Target for CdO (rock salt): volume per atom of 14.137 Å³, tolerance 0.060 Å³. The setting varied is share of Cd replaced by Hg. Calculations use PBEsol in the unnamed plane-wave code. Runs are possible only at 0, 25, 50, 75 and 100 %.

The first calculation, at 50 %, returns 13.534 Å³. Result too low, direction unknown. At 100 %: 14.116 Å³. The target is met within tolerance after two runs. No further runs.